# Which of the crystals of four elements reaches the wanted maximum atomic spin moment

We search 15 crystals of four elements for a maximum atomic spin moment of 0.79 μB within 0.10 μB, running PW91 in VASP 6.6.1 for one candidate after another. All calculations start from structures relaxed with PBEsol. Previous calculations provide the density of states near the Fermi level of every candidate, as listed below.

```
candidate           DOS within 0.2 eV of the Fermi level (states/eV per atom)
K2MnCuF6 (Fm-3m)                                                         0.17
CaCoNiP2 (I-4m2)                                                         0.73
CrRhS2O2 (Cmmm)                                                          0.51
MnAl2ReSn2 (P-4m2)                                                       0.36
RhMoS2O2 (Cmmm)                                                          0.54
Mn6ZnSnC2 (P4/mmm)                                                       0.82
HfCoNiSi2 (I-4m2)                                                        0.74
KMnCu3S4 (P-43m)                                                         0.61
KLaRu2O6 (P4/mmm)                                                        0.70
Ba2RuPbO6 (P4/mmm)                                                       0.23
CaCoAgAs2 (I-4m2)                                                        0.75
K4CrCuS4 (I222)                                                          0.50
BaSrRu2O6 (Imm2)                                                         0.53
VAlAsN (P3m1)                                                            0.55
K2MnAgF6 (Fm-3m)                                                         0.21
```

Earlier results for crystals of four elements show that those with a higher density of states near the Fermi level mostly have a smaller maximum atomic spin moment. This guides the choice of the next candidate. The first candidate is K4CrCuS4, with a maximum atomic spin moment of 2.73 μB. Since the value is too high, we choose CaCoAgAs2, whose density of states near the Fermi level is higher at 0.75 states/eV per atom. The result is 0.76 μB. This is the crystal the search was looking for.